A target defect formation energy among lead vacancies in crystals that contain oxygen

Among 9 lead vacancies in crystals that contain oxygen, find one with a defect formation energy of 2.50 eV to within 0.05 eV. Each candidate needs its own PBEsol calculation in the unnamed code.

Below is the maximum shift of a host atom for each candidate. These values come from earlier calculations.

\begin{tabular}{lrrr}
\hline
candidate & crystal structure & defect & max. shift of a host atom (Å) \\
\hline
ScTaPb2O6 & Amm2 & Pb vacancy, cell of 29 atoms & 0.648 \\
ZrTiPb2O6 & Cm & Pb vacancy (site 1 of 2), cell of 29 atoms & 0.437 \\
PbTiO3 & P4mm & Pb vacancy, +2\% biaxial strain in the (001) plane, cell of 39 atoms & 0.157 \\
ScNbPb2O6 & Amm2 & Pb vacancy, cell of 29 atoms & 0.678 \\
TiSnPb2O6 & P4mm & Pb vacancy, cell of 39 atoms & 0.518 \\
MoPbO4 & I4\_1/a & Pb vacancy, cell of 23 atoms & 0.671 \\
Sn3PbO4 & – & Pb vacancy, sheet, cell of 31 atoms & 1.101 \\
PbO2 & Pbcn & Pb vacancy, cell of 23 atoms & 0.407 \\
HfPbO3 & Pbam & Pb vacancy (8-fold site), cell of 39 atoms & 0.479 \\
\hline
\end{tabular}

We use a rule from earlier results for lead vacancies in crystals that contain oxygen. A larger maximum shift of a host atom usually comes with a lower defect formation energy. This guides the choice. Our first choice is the Pb vacancy in MoPbO4. The calculation gives 5.19 eV. This is above the target. Next comes the Pb vacancy in Sn3PbO4, whose maximum shift of a host atom is larger: 1.101 Å. It gives 2.49 eV. The search ends here. This crystal is the one.